## Selecting among crystals of space group Cm by minimum optical phonon frequency

Among 12 crystals of space group Cm, one is to be found whose minimum optical phonon frequency equals 89.99 cm⁻¹ within a tolerance of 5.00 cm⁻¹. The candidates are calculated one after another, with PBEsol in VASP.

The table below lists the mean nearest-neighbour distance of the candidates, taken from earlier calculations.

```json
[
  {"candidate": "RbPTeH2O3", "mean nearest-neighbour distance (Å)": 1.5830},
  {"candidate": "Ga2InAsP2", "mean nearest-neighbour distance (Å)": 2.3985},
  {"candidate": "ZnHgSe2", "mean nearest-neighbour distance (Å)": 2.5003},
  {"candidate": "TaNbBi2", "mean nearest-neighbour distance (Å)": 2.8500},
  {"candidate": "GaAl3N4", "mean nearest-neighbour distance (Å)": 1.8976},
  {"candidate": "GaBiO3", "mean nearest-neighbour distance (Å)": 1.9623},
  {"candidate": "Al5SbAs3P", "mean nearest-neighbour distance (Å)": 2.4467},
  {"candidate": "Ga4InP5", "mean nearest-neighbour distance (Å)": 2.3688},
  {"candidate": "Ag2HgSiTe3S", "mean nearest-neighbour distance (Å)": 2.4507},
  {"candidate": "Al3GaP4", "mean nearest-neighbour distance (Å)": 2.3623},
  {"candidate": "Sc2AlInN4", "mean nearest-neighbour distance (Å)": 2.1545},
  {"candidate": "AlIn5As6", "mean nearest-neighbour distance (Å)": 2.5605}
]
```

Earlier results for crystals of space group Cm show a tendency for a larger mean nearest-neighbour distance to go with a lower minimum optical phonon frequency, and this tendency guides the search. The first candidate chosen is AlIn5As6. Its minimum optical phonon frequency is calculated as 42.48 cm⁻¹. This is too low, so a crystal with a smaller mean nearest-neighbour distance is taken next: Sc2AlInN4, whose mean nearest-neighbour distance is 2.1545 Å. It gives 149.51 cm⁻¹. If the last two results are joined by a straight line, the target corresponds to a mean nearest-neighbour distance of roughly 2.3803 Å. Among those not yet calculated, Ga4InP5 (2.3688 Å) is nearest, and the result is 65.49 cm⁻¹. From a linear estimate based on the last two results, the target should be met at a mean nearest-neighbour distance near 2.3063 Å. The closest candidate left is Al3GaP4, with 2.3623 Å, for which 88.98 cm⁻¹ is obtained. The search is concluded here, as this crystal gives the required value.